This section searches 17 films that contain arsenic for an ionisation energy of 5.59 eV, with a tolerance of 0.03 eV. Each candidate is calculated in turn with PBE using VASP 6.6.1. The table below lists the mean nearest-neighbour distance of every candidate, taken from earlier calculations.

| candidate | crystal structure | film | mean nearest-neighbour distance (Å) |
|---|---|---|---|
| Ga4As3P(11-20) | R3m | 6.0 Å | 2.435 |
| GaInSbAs(11-20) | R3m | 4.4 Å | 2.562 |
| GaAs(110) | zinc blende | 16.3 Å | 2.477 |
| Al4GaAs5(100) | Imm2 | 4.1 Å | 2.416 |
| Mg2AsI(11-20) | R3m | 8.9 Å | 2.609 |
| GaIn4As3P2(100) | Imm2 | 4.2 Å | 2.522 |
| Al3Ga2As2P3(100) | Imm2 | 4.0 Å | 2.333 |
| B3AsP2(110) | – | 10 Å, As at the surface | 1.944 |
| Ga2InSbAs2(11-20) | P3m1 | 8.5 Å | 2.560 |
| AlAs(110) | zinc blende | 4.1 Å | 2.414 |
| Al3Ga2Sb3As2(010) | Cm | 4.3 Å | 2.521 |
| Al3Ga2As3P2(100) | Imm2 | 4.0 Å | 2.352 |
| AlGa2InAs4(11-20) | R3m | 10.3 Å | 2.496 |
| AlIn2As3(11-20) | P3m1 | 8.5 Å | 2.560 |
| SrCd2As2(0001) | P-3m1 | 22.0 Å | 2.824 |
| AlGaInAs3(010) | – | 10 Å, As at the surface | 2.511 |
| AlGaSbAs(11-20) | R3m | 6.4 Å | 2.532 |

Within films that contain arsenic, earlier results link a larger mean nearest-neighbour distance to a smaller value of ionisation energy in most cases. The candidates are chosen accordingly. The search starts with AlGaInAs3(010), whose ionisation energy comes out as 4.96 eV. To raise the value, the next candidate is Al3Ga2As2P3(100), with a smaller mean nearest-neighbour distance of 2.333 Å. Its result is 5.69 eV. A linear estimate from the last two results puts the target near a mean nearest-neighbour distance of 2.357 Å. The nearest remaining candidate is Al3Ga2As3P2(100) (2.352 Å), which yields 5.61 eV. With this result the search for a crystal matching 5.59 eV is complete.